Candidates from 10 crystals that contain magnesium are calculated one by one with PBE in Quantum ESPRESSO 7.5 until one has an effective electron mass of 0.306 mₑ within 0.040 mₑ.

Values of band gap for all candidates, taken from earlier calculations, are as follows.

```
candidate	band gap (eV)
MgCd2S3 (P6_3mc)	1.6
MgZn4S5 (R3m)	2.2
Mg3TeSeS (Imm2)	1.9
Mg4ZnO5 (C2/m)	3.3
MgSnO3 (R-3)	2.6
Ca2Li2Mg2O5 (P-3m1)	4.0
MgNb2SnO8 (Amm2)	2.0
MgZnCd2Se2S2 (Fmm2)	1.2
MgZn3CdO5 (Cm)	0.8
MgZrTa2O8 (Cm)	3.3
```

Among crystals that contain magnesium, a larger band gap has mostly gone with a larger effective electron mass in earlier results. The choice is guided by this.

1. We start with MgZn3CdO5, whose effective electron mass comes out as 0.158 mₑ.
2. Since the result is too low, we turn to a larger band gap and take MgCd2S3 (1.6 eV). It gives 0.173 mₑ.
3. A larger band gap should raise the result, so Mg3TeSeS (1.9 eV) is calculated next, giving 0.216 mₑ.
4. A straight line through the last two points gives a band gap of about 2.5 eV. We take MgSnO3, whose band gap of 2.6 eV is nearest among those left, and obtain 0.287 mₑ.

After four runs, MgSnO3 meets the target with 0.287 mₑ.